For Sc2Nb2CN3 (R-3m), the aim is a volume per atom of 11.058 Å³ within 0.020 Å³. The biaxial strain in the (0001) plane is varied, and each setting is calculated with PBEsol in Quantum ESPRESSO 7.5. We were able to run the calculations at -3, -2, -1 and 0 %, and at no other settings.

At -3 %, the starting point, the result is 10.624 Å³. With the value too low, the choice of the next setting follows from the fact that stretching a crystal usually gives it more volume. Accordingly, -2 % is tried next, and it yields 10.763 Å³. A straight line through the last two runs reaches the target at about +0.1 %. The nearest available setting is 0 %, which gives 11.057 Å³. The result is close enough to the target of 11.058 Å³, and the search stops after three runs.